The question here is simple: which strain along [001] under uniaxial stress gives AlGa2In3N6 (Cm) a uniaxial stress of 1.8 GPa, to within 0.2 GPa? We answer it step by step with SevenNet-0 calculations in SevenNet. Only the following settings are available for the runs: -1, -0.5, +0.5 and +1 %.

At -1 %, the first run comes out at -1.7 GPa. With the value currently too low, we can use the fact that more stretching needs more tensile stress. This points us to +0.5 %, which gives 0.8 GPa. The last two runs define a straight line, which crosses the target near +1.10 %. The closest setting on offer is +1 %. It gives 1.7 GPa. This is within the tolerance, so the search ends here.

To sum up, the following table gathers the runs described so far, listed in the order in which they were done.

```
strain (%)  uniaxial stress (GPa)
-1                           -1.7
0.5                           0.8
1                             1.7
```